Among 9 crystals of four elements, which one reaches a mean nearest-neighbour distance of 1.9907 Å, within 0.0300 Å? We calculate the mean nearest-neighbour distance with N12 in VASP 6.6.1, candidate by candidate.

The mean atomic mass is available for all candidates:

```
candidate             mean atomic mass (u)
Ga2In2Sb3As (Pmm2)                     101
Sr2ZnBiP (P2_1/m)                       96
InCuSeS (I2_12_12_1)                    72
Cu2AgSbS4 (I-42m)                       61
MgCu2GeSe4 (I-42m)                      67
Hf2Co4Si3Ge (Amm2)                      75
ZrVMoN3 (Imm2)                          47
Sr2LiRuO6 (I4/m)                        38
Zr2GeSnO8 (I-4)                         42
```

For crystals of four elements, mean atomic mass and mean nearest-neighbour distance tend to rise together. A higher mean atomic mass mostly means a larger mean nearest-neighbour distance. This trend steers the search.

1. The search begins with Ga2In2Sb3As, which gives 2.6465 Å.
2. The result is too high. ZrVMoN3 has a lower mean atomic mass, namely 47 u. It comes out at 1.9553 Å.
3. The result is too low. Cu2AgSbS4 has a higher mean atomic mass, namely 61 u. It comes out at 2.3329 Å.

The search ends here without a match. From the results so far and the rule that guided the search, the wanted crystal should have a mean atomic mass between 47 u and 61 u. None of the untried candidates has a mean atomic mass in that range. The closest result was that of ZrVMoN3, at 1.9553 Å.